For SrLi3AlTe4 (P-43m), we look for the biaxial strain in the (001) plane that gives a density of 3.71 g/cm³, accepting a deviation of 0.01 g/cm³. The runs are done with GPAW at the PBE level. No settings other than -2, -1, 0, +1 and +2 % can be used for a run.

The first run, at 0 %, gives 3.74 g/cm³.

Known from physics: stretching a crystal usually lowers its density. With the current value too high, the search moves to +2 % and obtains 3.67 g/cm³.

From a linear estimate through the two most recent runs, the target should lie at about +0.9 %. The next run is at +1 %, the nearest available setting, and gives 3.71 g/cm³.

With this, the target of 3.71 g/cm³ is met within the tolerance, and the search stops.